The task is to find, among 14 crystals that contain ruthenium, one whose density of states near the Fermi level is 0.78 states/eV per atom to within 0.04 states/eV per atom. Each candidate is calculated in turn with AM05 in VASP. These calculations start from structures that had already been relaxed with PBEsol.

We already know the mean atomic mass of all candidates:

```json
[
  {"candidate": "CoRu", "structure": "Pm", "mean atomic mass (u)": 80.0},
  {"candidate": "Sr2TiRuO6", "structure": "I4/m", "mean atomic mass (u)": 42.0},
  {"candidate": "CoNiRuSi6", "structure": "Imm2", "mean atomic mass (u)": 43.0},
  {"candidate": "Ba2SrRuO6", "structure": "R-3", "mean atomic mass (u)": 55.9},
  {"candidate": "NiPd2RuGe2", "structure": "P-4m2", "mean atomic mass (u)": 86.3},
  {"candidate": "NiRu", "structure": "P4/mmm", "mean atomic mass (u)": 79.9},
  {"candidate": "Ta2RuN3", "structure": "P-62m", "mean atomic mass (u)": 84.2},
  {"candidate": "ZnRuP2", "structure": "R3m", "mean atomic mass (u)": 57.1},
  {"candidate": "Ba2SrRuS6", "structure": "R-3", "mean atomic mass (u)": 65.6},
  {"candidate": "Al2NiRu", "structure": "P4/mmm", "mean atomic mass (u)": 53.4},
  {"candidate": "RuWN2", "structure": "R-3m", "mean atomic mass (u)": 78.2},
  {"candidate": "CoPdRuSi6", "structure": "Imm2", "mean atomic mass (u)": 48.3},
  {"candidate": "NbCoRu", "structure": "Imma", "mean atomic mass (u)": 84.3},
  {"candidate": "HfRuPb2O6", "structure": "I4mm", "mean atomic mass (u)": 79.0}
]
```

Earlier calculations on crystals that contain ruthenium show that the density of states near the Fermi level mostly increases with the mean atomic mass. This rule, which we apply only to crystals that contain ruthenium, guides the choice.

For the first candidate, Ta2RuN3, we obtain a density of states near the Fermi level of 0.42 states/eV per atom. The result is below the target. The next candidate should have a higher mean atomic mass, so we take NiPd2RuGe2 (86.3 u) and obtain 0.76 states/eV per atom. That matches the target of 0.78 states/eV per atom, and the search is complete.